Of 9 crystals that contain molybdenum, one with a density of 8.50 g/cm³, within 0.20 g/cm³, is sought. Each candidate is calculated in turn with MACE-MPA-0 in MACE 0.3.16.

Each candidate, with its mean atomic mass, which is already known:

| candidate | mean atomic mass (u) |
|---|---|
| Co3Pd2MoSi3 (Amm2) | 63.3 |
| W4MoC5 (Cm) | 89.1 |
| NbMoN2 (P-6m2) | 54.2 |
| TiMoH (Cm) | 48.3 |
| MoSbP (Cmc2_1) | 82.9 |
| NbMo3 (P4/mmm) | 95.2 |
| MoO3 (P6/mmm) | 36.0 |
| WMo3N4 (P-3m1) | 66.0 |
| ReMoO6 (Pmm2) | 47.3 |

Trend for crystals that contain molybdenum from earlier results: higher mean atomic mass, mostly higher density. The candidates are chosen accordingly.

First, ReMoO6. Result: 5.59 g/cm³. Too low, so a crystal with a higher mean atomic mass is next: WMo3N4, with mean atomic mass 66.0 u. It gives 11.03 g/cm³. A straight line through the last two results puts the target at a mean atomic mass of about 57.3 u. Nearest among those left: NbMoN2 (54.2 u), which gives 8.55 g/cm³. This crystal is the one sought, and the search ends.